We determine the biaxial strain in the (0001) plane for which the volume per atom of TaP (WC type) equals 15.648 Å³ within 0.030 Å³, and we do so by running LDA calculations in SIESTA 5.4.2. We can only run the calculations at -1.2, 0, +1.2 and +2.4 %.

The first run, at 0 %, gives 15.176 Å³. So far the result is too low. We know that stretching a crystal usually gives it more volume. This points to +2.4 %, which yields 15.644 Å³. This meets the target of 15.648 Å³ within the tolerance, and the search finishes after two runs.